We search 8 films that contain bromine for one with an ionisation energy of 6.3 eV within 0.1 eV, calculating ionisation energy with SCAN in VASP for one candidate at a time. The calculations used structures relaxed at the PBE level. The band gap of the candidates, known from previous calculations, is listed below.

```
candidate,crystal structure,film,band gap (eV)
NaBr(110),rock salt,10.6 Å,4.3
RbKIBr(110),P4/mmm,14.1 Å,4.6
ZnCdBrN(11-20),R3m,6.9 Å,0.7
BaBrCl(100),P4/nmm,12.3 Å,5.2
CsKBr2(11-20),R-3m,7.5 Å,4.2
CsLiBr2(100),P4/nmm,15.7 Å,4.9
Mg2PBr(11-20),R3m,12.7 Å,1.4
KBrO3(11-20),R3m,9.1 Å,4.6
```

Among films that contain bromine, previous calculations indicate that those with a larger band gap mostly have a higher ionisation energy, which is used to select the next candidate.

The search starts with CsKBr2(11-20): 5.5 eV.

The value falls short of the target. CsLiBr2(100), whose band gap is larger at 4.9 eV, is calculated next. It gives 6.3 eV.

This is the crystal that was sought, and the search ends.